### Finding the thickness of a film with (110) faces that gives ZnTe (zinc blende) a chosen ionisation energy

At which thickness of a film with (110) faces does the ionisation energy of ZnTe (zinc blende) reach 5.178 eV, to within 0.010 eV? Calculations with PBEsol in Quantum ESPRESSO are used to find out. A run may be requested at 4.3, 8.6, 13 and 17.3 Å, but not at any other setting.

At 17.3 Å, the starting point, the result is 5.119 eV. With the first run already at an end of the range and its value too low, there was just one direction left to go. Moving that way to 13 Å gave 5.137 eV. We are closer but not yet there. A run further on, at 8.6 Å, yields 5.181 eV. Since this is close enough to 5.178 eV, the search ends at this point.